**Adjusting strain along [100] under uniaxial stress to set the volume per atom of Si3Sn (P-4m2)**

The question was at which strain along [100] under uniaxial stress the volume per atom of Si3Sn (P-4m2) reached 23.63 Å³, within 0.02 Å³. It was answered with PW91 calculations in GPAW. Runs were available for -2.4, -1.6, -0.8 and 0 %, and only for these.

Starting at 0 %, the calculation returned 23.85 Å³. The result up to this point was too high, and stretching a crystal usually gives it more volume. The search accordingly moved to −0.8 %, where the value was 23.74 Å³. A linear estimate from the last two runs put the target at about −1.60 %. The run was made at −1.6 %, the closest setting available, and gave 23.63 Å³. The target was reached at −1.6 %, with 23.63 Å³. The search took three runs.